This search looks among 11 crystals that contain titanium for one whose formation energy is -0.57 eV/atom within 0.05 eV/atom, calculating candidates one by one with PBEsol in GPAW.

The candidates and their mean nearest-neighbour distances, known from earlier calculations, are listed below.

```
candidate	mean nearest-neighbour distance (Å)
TiWSi4 (Amm2)	2.5572
HfTi2SiO8 (Immm)	1.8770
TiSi2 (Cmcm)	2.4897
ZrTi (P-3m1)	2.9052
HfTi7S8 (P-6m2)	2.4560
TiNbSi2Ge2 (C2)	2.5780
TiAl6Mo (Cmmm)	2.6780
HfTiSi2Ge2 (F222)	2.6271
Ti3MoSi3Ge (Pmm2)	2.5523
Ti3Al (P6_3/mmc)	2.7967
TiAl5Co (P4/mmm)	2.5132
```

Since earlier results for crystals that contain titanium show a larger mean nearest-neighbour distance mostly accompanying a higher formation energy, the search among them relied on this tendency.

The search starts with ZrTi, for which the formation energy is 0.05 eV/atom.

Since the result lies above the target, we turn to a crystal with a smaller mean nearest-neighbour distance, namely TiAl6Mo (2.6780 Å), which yields -0.37 eV/atom.

A straight line through the last two results puts the target at a mean nearest-neighbour distance of about 2.5698 Å. Of the remaining candidates, TiNbSi2Ge2 comes closest (2.5780 Å), and it gives -0.55 eV/atom.

This is the crystal that was sought, and the search ends here.